Search over biaxial strain in the (001) plane for a given minimum direct gap of Ga2In2GeO8 (C2/m)

For Ga2In2GeO8 (C2/m), the minimum direct gap depends on the biaxial strain in the (001) plane. Runs with r2SCAN in VASP find the biaxial strain in the (001) plane that gives 2.52 eV, within 0.02 eV. Only the settings -3, -2, -1 and 0 % can be computed.

The search starts at 0 %. The result is 2.20 eV. The first run used a setting at one end of the range. Its value was too low. Only settings on one side remain. The next run uses −2 %. It gives 2.40 eV. The last two runs define a straight line. It meets the target near −3.2 %. The closest setting is −3 %, which gives 2.52 eV. This is within the tolerance. The search ends.